Adjustment of share of Ti replaced by Zr to set the band gap of MgTi2O5 (Cmcm)

Question: at which share of Ti replaced by Zr does the band gap of MgTi2O5 (Cmcm) reach 3.736 eV, within 0.010 eV? The answer is obtained from r2SCAN calculations in the unnamed plane-wave code. Calculations are available only at 0, 25, 50, 75 and 100 %.

The first run, at 100 %, gives 4.918 eV. Run 1 was placed at a boundary setting and returned a value above the target. All remaining candidates lie on one side of it. The next run, at 75 %, returned 3.770 eV.

The target has not yet been reached in this direction. At 50 %, further on, the value is 3.739 eV. This is within the tolerance of the target, and the search ends.